Calculations with HSE06 in the unnamed code are used to locate the share of Pb replaced by Mg at which the lattice parameter a of PbS (rock salt) reaches 5.942 Å to within 0.004 Å. Runs are limited to 0, 3.7, 6.25 and 12.5 %, and no intermediate settings are available.

The first run, at 12.5 %, gives 5.888 Å. A value that is too low at the outermost setting leaves only one direction for the search. The next run therefore used 3.7 %, and the value obtained was 5.945 Å. The deviation from the target is now within the tolerance. In all, two runs were made. The interpolated setting for exactly 5.942 Å is about 4.16 %.